## Finding a target minimum direct gap among crystals of space group Imm2

Question: which of 10 crystals of space group Imm2 has a minimum direct gap of 1.2 eV, within 0.1 eV? Minimum direct gap was calculated one candidate at a time with PBE in VASP.

Known volumes per atom from earlier calculations, per candidate:

```json
[
  {"candidate": "GaIn2P3", "volume per atom (Å³)": 24.46},
  {"candidate": "MgCd2Se2S", "volume per atom (Å³)": 27.43},
  {"candidate": "CaZn2TeS2", "volume per atom (Å³)": 26.63},
  {"candidate": "In2Se3", "volume per atom (Å³)": 31.21},
  {"candidate": "ZrSiO4", "volume per atom (Å³)": 24.31},
  {"candidate": "TiAl2PbO6", "volume per atom (Å³)": 10.63},
  {"candidate": "Ga3As2P", "volume per atom (Å³)": 22.72},
  {"candidate": "LaAl2BiO6", "volume per atom (Å³)": 11.16},
  {"candidate": "Al4GaIn2N7", "volume per atom (Å³)": 12.18},
  {"candidate": "HfAl2PbO6", "volume per atom (Å³)": 10.84}
]
```

For crystals of space group Imm2, previous results show a trend: larger volume per atom, mostly smaller minimum direct gap. The choice of candidates follows it. The calculated minimum direct gap of LaAl2BiO6, the first candidate, is 3.3 eV. Above target, so the next candidate has a larger volume per atom: Ga3As2P at 22.72 Å³. It gives 0.6 eV. That is below target. Next is Al4GaIn2N7, with a smaller volume per atom of 12.18 Å³. Result: 1.3 eV. That is close enough to 1.2 eV to be within the tolerance, so this crystal is the one sought.